Finding the biaxial strain in the (0001) plane that gives HfTiS4 (P-3m1) a target density

We want to find the biaxial strain in the (0001) plane at which HfTiS4 (P-3m1) has a density of 4.771 g/cm³, to within 0.020 g/cm³, using r2SCAN+D3(BJ) in GPAW. Only the settings -2, -1, 0, +1 and +2 % are available for runs, so the search is limited to these.

The first run, at 0 %, gives 4.739 g/cm³.

Our current value is too low. Physics points the way here: stretching a crystal usually lowers its density. Following that, we moved to -2 % and obtained 4.895 g/cm³.

The target falls between the values at -2 % and 0 %. A run at -1 %, in between, yields 4.816 g/cm³.

No available setting gives a result within the tolerance. The target, 4.771 g/cm³, falls between what -1 % and 0 % produce, and these two are neighbours in the range. Of them, 0 % comes closest at 4.739 g/cm³. Interpolating linearly between the two results puts the target at roughly -0.4 %.